Finding the biaxial strain in the (0001) plane that sets the density of Ni4Si3Ge (R3)

The task is to find the biaxial strain in the (0001) plane at which Ni4Si3Ge (R3) has a density of 7.06 g/cm³, within 0.02 g/cm³. Each trial is a MACE-MPA-0 calculation in MACE. It should be borne in mind that the computations are limited to -3, -1.5, 0, +1.5 and +3 %.

At 0 % the calculation gives 6.98 g/cm³.

As the current value is too low and stretching a crystal usually lowers its density, the search moves to −1.5 %. This gives 7.06 g/cm³. This lies within the tolerance, so we are finished after two runs.